# Dependence of the density of CsSnI2Br (P4/mmm) on biaxial strain in the (001) plane

This section determines, by LDA calculations in VASP, the biaxial strain in the (001) plane that brings the density of CsSnI2Br (P4/mmm) to 4.63 g/cm³ within 0.01 g/cm³. The set of permitted settings is restricted to 0, +0.8, +1.6 and +2.4 %.

The search begins at 0 %, where the value obtained is 4.65 g/cm³. The setting +0.8 % is chosen next, since the value so far is too high and stretching a crystal usually lowers its density. The calculation at +0.8 % gives 4.59 g/cm³. Settings 0 % and +0.8 % are adjacent, and the target 4.63 g/cm³ falls between their results. Neither lies within the tolerance. Closest setting: 0 %, with 4.65 g/cm³. Estimated setting for the target, by linear interpolation: about +0.27 %.